The aim is to find, among 11 crystals of four elements, one with a volume per atom of 12.0 Å³ to within 0.5 Å³. I compute the volume per atom for one candidate at a time using PBEsol in Quantum ESPRESSO.

The mean atomic mass is already known for every candidate and is listed below.

```
candidate           mean atomic mass (u)
MgSc2V2Cd (Cmmm)                      55
Sr2NbFeO6 (P4/mmm)                    42
VCrMo2N4 (P-6m2)                      44
Al2InCuO4 (P-6m2)                     37
GaBSbAs (P3m1)                        69
LiCr4AsO8 (I-4m2)                     30
La3YTi4O12 (Im-3m)                    44
HfPdRuSi2 (I-4m2)                     88
Mg6SbAsP2 (C2/m)                      40
Al2BSbAs2 (Imm2)                      56
Ga2In4As5N (C2)                       82
```

Earlier results for crystals of four elements show that those with a higher mean atomic mass mostly have a larger volume per atom. I use this trend to guide the choice of the next candidate. A first calculation for Ga2In4As5N yields 23.7 Å³. Since the value is too high, the next candidate should have a lower mean atomic mass. I take Sr2NbFeO6 (42 u), which yields 12.2 Å³. This crystal matches the target of 12.0 Å³ within the tolerance, so it is the one I was looking for. The search took two runs.